The goal is an ionisation energy of 6.01 eV, within 0.10 eV, among 11 films with (010) faces that contain nitrogen. The candidates are calculated one by one with PBE in GPAW. We start from the band gap of each candidate, which earlier calculations provide, as shown in the following table.

| candidate | crystal structure | film | band gap (eV) |
|---|---|---|---|
| AlGa2N3(010) | Imm2 | 19.1 Å | 2.044 |
| Ge2SiN4(010) | P2_1/m | 7.6 Å | 0.833 |
| ZrWN2O2(010) | Pc | 10.2 Å | 2.105 |
| ScInN2(010) | Cmmm | 11.5 Å | 0.197 |
| MgSiN2(010) | Pna2_1 | 6.5 Å | 2.646 |
| ZnGeN2(010) | Pna2_1 | 6.5 Å | 1.542 |
| YScInN3(010) | Imm2 | 9.5 Å | 1.288 |
| NaNO2(010) | Imm2 | 11.0 Å | 2.031 |
| GeSnN2(010) | Ima2 | 7.8 Å | 1.174 |
| YIn2N3(010) | Immm | 9.7 Å | 0.352 |
| Sc2AlIn2N5(010) | Imm2 | 4.6 Å | 0.893 |

Since earlier results for films with (010) faces that contain nitrogen show that those with a larger band gap mostly have a higher ionisation energy, we let the band gap guide which candidate comes next.

1. The search begins with ScInN2(010), at 3.84 eV.
2. Below target. A candidate with a larger band gap is taken: ZnGeN2(010), band gap = 1.542 eV, giving 5.95 eV.

With this result the search is complete, as this crystal is the one we set out to find.